IrO2 (single layer): the biaxial strain in its plane needed for a target mean nearest-neighbour distance

For IrO2 (single layer), the biaxial strain in its plane is sought that brings the mean nearest-neighbour distance to 2.033 Å, within 0.001 Å, using MACE-MPA-0 calculations in MACE 0.3.16. The accessible settings are limited to 0, +0.5, +1 and +2 %.

A first calculation at +1 % returns 2.040 Å.
It is known that stretching a crystal usually moves its atoms apart. The value so far is too high, so the search continues with 0 %, which yields 2.033 Å.
That result meets the target of 2.033 Å within the tolerance. The search stops after two runs.